The pressure is sought at which the change in volume per atom of In5Ni2Ag2Bi (P3m1) comes to -1.31 % (tolerance 0.10 %). Method: PBEsol in VASP 6.6.1. Only the settings 0.5, 1, 1.5 and 2 GPa are available for runs.

First, at 0.5 GPa, the result is -0.67 %. With the extreme setting the value is too high, which leaves settings on one side only. 1.5 GPa comes next and gives -1.99 %. A linear estimate puts the target at about 0.98 GPa, so 1 GPa is next and gives -1.37 %. This lies within the tolerance. Done after three runs.